Question: at which biaxial strain in the (001) plane does Ni3Sn2Bi2 (C2/m) reach a volume per atom of 19.89 Å³, to within 0.03 Å³? The answer comes from PET-OMat-S calculations run in UPET. We only have calculations at -1.5, -0.75, 0, +0.75 and +1.5 %, so those are the settings to choose from.

A first calculation at 0 % comes out at 19.73 Å³.

The value so far is too low. Since stretching a crystal usually gives it more volume, the next setting to try is +1.5 %, which gives 20.02 Å³.

From the last two runs, a linear estimate gives roughly +0.83 %. The next run is at +0.75 %, the nearest available, and gives 19.87 Å³.

That result is within the tolerance, which ends the search.

To keep track, the runs above are listed again in the table, in the same order in which they were made.

| strain (%) | volume per atom (Å³) |
|---|---|
| 0 | 19.73 |
| 1.5 | 20.02 |
| 0.75 | 19.87 |